Finding the thickness of a film with (11-20) faces at which WC (WC type) reaches a target mean nearest-neighbour distance

To find the thickness of a film with (11-20) faces at which the mean nearest-neighbour distance of WC (WC type) is 2.092 Å, within 0.002 Å, I ran a series of calculations with PBE in GPAW 26.7.0. I should add that I can only run the calculations at 4.4, 5.8, 7.3 and 8.8 Å and at nothing in between.

To begin with I tried 7.3 Å, which gave 2.126 Å. Since the result was too high and one point alone gives no direction, I added a run at 5.8 Å, which came out at 2.100 Å.

That step went the right way but not far enough, so I went further on to 4.4 Å, which gave 2.093 Å. Since this lies within the tolerance, the search was complete after three runs.